Search among crystals that contain magnesium for a given longitudinal speed of sound

Using SevenNet-l3i5 in SevenNet, candidates from 11 crystals that contain magnesium are calculated in turn to find a longitudinal speed of sound of 4.4 km/s, within 0.1 km/s.

Known mean atomic mass of each candidate:

| candidate | structure | mean atomic mass (u) |
|---|---|---|
| MgZnCdO3 | Cm | 41.7 |
| Mg3ZnSe4 | Cm | 56.8 |
| MgHfAs2 | I-42d | 88.2 |
| MgAgF3 | cubic perovskite | 37.8 |
| MgGaIn2 | I-4m2 | 80.9 |
| MgZnCd2S4 | P3m1 | 55.3 |
| MgNi2Si | P6_3/mmc | 42.4 |
| MgHgS2 | P-4m2 | 72.3 |
| Mg4TeSeS2 | Cm | 46.0 |
| MgScGe | P6_3/mmc | 47.3 |
| Mg2TiSn3O10 | Cm | 38.3 |

Guide for the choice: in earlier results for crystals that contain magnesium, mean atomic mass and longitudinal speed of sound mostly move in opposite directions, a higher mean atomic mass with a lower longitudinal speed of sound.

A first calculation for MgHfAs2 gives 3.6 km/s.

That is below the target, so the next candidate should have a lower mean atomic mass: MgHgS2, whose mean atomic mass is 72.3 u. It gives 3.7 km/s.

To raise the result, the next crystal has a lower mean atomic mass: Mg3ZnSe4, at 56.8 u. Its calculation gives 4.4 km/s.

This is the crystal sought, and the search ends.